Setting the strain along [11-20] under uniaxial stress to reach a chosen volume per atom in Zr2Al3C4 (P6_3/mmc)

At which strain along [11-20] under uniaxial stress does the volume per atom of Zr2Al3C4 (P6_3/mmc) come to 12.179 Å³? We accept results within 0.010 Å³. The calculations use MACE-MPA-0 in MACE 0.3.16. Only the following settings are possible for the runs: -2, -1, 0, +1 and +2 %.

At 0 %, the first run gives 12.088 Å³. The value so far is too low. We know that stretching a crystal usually gives it more volume. So the next run used +2 %. It gave 12.204 Å³.

Since the target is between the values at 0 % and +2 %, we run at +1 %. This gives 12.145 Å³. The search ends without a match. The target is 12.179 Å³. The results for +1 % and +2 % lie on either side of it, but neither is close enough. The best is +2 %, which gave 12.204 Å³. Linear interpolation puts the target at about +1.6 %.